At what biaxial strain in the (0001) plane does the minimum direct gap of AlB2N3 (P6_3mc) come to 5.13 eV, within 0.01 eV? This is settled by calculations with revPBE in FLEUR. Before these calculations, the structures were relaxed with LDA. Runs could be performed at -0.5, 0, +0.5 and +1 % and at no other settings.

Starting at 0 %, the result is 5.06 eV.

This is too low, and a single run does not show which way to go, so a second run is made at +1 %. It gives 5.20 eV.

By a linear estimate from the last two runs, the target lies at about +0.50 %. The nearest setting, +0.5 %, yields 5.13 eV.

This falls within the tolerance, which concludes the search.